For MgGaAgPt (F-43m), what pressure gives a density of 9.929 g/cm³ within 0.030 g/cm³? Calculations with PBE, done in VASP 6.6.1, will tell us. Runs were not possible at arbitrary settings. We could use 0, 2, 4 and 8 GPa and no others.

The first run, at 4 GPa, gives 10.268 g/cm³. The result so far is too high. Since pressure raises the density, the next setting should lie on the side that corrects this, so we ran 0 GPa, which gave 9.926 g/cm³. This result meets the target within the tolerance, so we stopped the search at this point. To reach 9.929 g/cm³ exactly, one would need about 0.04 GPa, as interpolation between the runs shows.